Selecting from crystals that contain indium by volume per atom

Among 11 crystals that contain indium, which has a volume per atom of 11.856 Å³, within 0.500 Å³? We calculate the volume per atom for one candidate after another with r2SCAN in VASP. Each candidate's mean atomic mass, known in advance, is given below.

| candidate | structure | mean atomic mass (u) |
|---|---|---|
| InPd3 | Cu3Au type | 109 |
| Ga2In4Sb3As3 | Pmn2_1 | 99 |
| ScInN2 | Pmn2_1 | 47 |
| InCu4Bi | P-6m2 | 96 |
| AlGaIn2AsP3 | Amm2 | 62 |
| AlGaIn6P8 | Amm2 | 65 |
| Al3InN4 | Pm | 31 |
| AlIn3P4 | Pm | 62 |
| InSn | P3m1 | 117 |
| InTlSe2 | R3m | 119 |
| LuAl2InAs4 | P4/mmm | 80 |

In earlier results for crystals that contain indium, crystals with a higher mean atomic mass mostly have a larger volume per atom. This rule, which applies to crystals that contain indium, directs the search.

A first calculation, for AlGaIn2AsP3, yields a volume per atom of 23.518 Å³.

The result exceeds the target. We therefore choose Al3InN4, whose mean atomic mass is lower (31 u), and obtain 11.587 Å³.

The search therefore ends with this crystal.